The question is which of 8 sheets that contain gallium has an ionisation energy equal to 5.70 eV to within 0.01 eV. Candidates are calculated one after another with LDA, using SIESTA. Structural relaxation was performed separately, with PBE. The candidates and their band gap, as obtained in earlier calculations:

| candidate | band gap (eV) |
|---|---|
| GaS | 2.272 |
| Ga6Te2Se3S | 1.545 |
| Ga3TeSeS | 1.604 |
| Ga3TeS2 | 1.644 |
| Ga3TeSe2 | 1.506 |
| Al2Ga4Se3S3 | 2.114 |
| Al4Ga2Se3S3 | 1.994 |
| Ga6Te2SeS3 | 1.653 |

Earlier results for sheets that contain gallium show that those with a larger band gap mostly have a higher ionisation energy. This guides the choice of candidates.

1. The search begins with Ga3TeSe2, which gives 5.67 eV.
2. To raise the result, Ga6Te2Se3S is chosen, whose band gap is larger (1.545 eV). Its value is 5.70 eV.

The result agrees with the target of 5.70 eV within the tolerance. This crystal is therefore the one sought, found after two runs.